Calculations with r2SCAN, performed in VASP for one candidate at a time, are used to find which of 12 crystals that contain tellurium has an effective electron mass of 0.23 mₑ to within 0.01 mₑ. The minimum direct gap of each candidate is known from earlier calculations and is listed below.

```
candidate,minimum direct gap (eV)
Zn5HgTe3S3 (P3m1),0.5
Cd5TeSe2S2 (I-4m2),0.9
Cd3TeSeS (Imm2),0.9
MgBeHg2Te4 (P3m1),0.6
Mg4CdTe5 (R3m),2.2
ZnCdTe2 (Cm),1.4
LiAlTe2 (R3m),0.8
Mg4Te3Se (P-43m),2.7
LiIn3P2Te2 (P-4m2),1.1
Zn6Te5Se (P31m),1.6
LaCuTeO (P4/nmm),1.5
Zn6TeS5 (P31m),2.3
```

The choice of candidates is guided by earlier results for crystals that contain tellurium, in which a larger minimum direct gap mostly accompanies a larger effective electron mass.

The first candidate is ZnCdTe2, with a calculated effective electron mass of 0.10 mₑ. The value is below the target. A larger minimum direct gap is therefore sought, and Zn6TeS5 (2.3 eV) is calculated next, giving 0.19 mₑ. Drawing a straight line through the two most recent results, one expects the target at a minimum direct gap of roughly 2.7 eV. Among those left, Mg4Te3Se (2.7 eV) is nearest, and its result is 0.23 mₑ. This result matches the target within the tolerance, so the crystal is the one being looked for. The search required three runs.